## Finding the biaxial strain in the (0001) plane that gives TiO2 (P3_221) a target volume per atom

The volume per atom of TiO2 (P3_221) should come to 18.716 Å³, within 0.030 Å³. Runs with rigid-ion Morse in LAMMPS 22 Jul 2025 search for the biaxial strain in the (0001) plane that gives it. Runs are possible only at -1.5, -0.75, 0, +0.75 and +1.5 %.

The first run, at 0 %, gives 19.192 Å³. The current result is too high. This points to -1.5 %, because stretching a crystal usually gives it more volume, and the run at -1.5 % gives 18.721 Å³. This meets the target of 18.716 Å³ within tolerance, and no further runs are needed.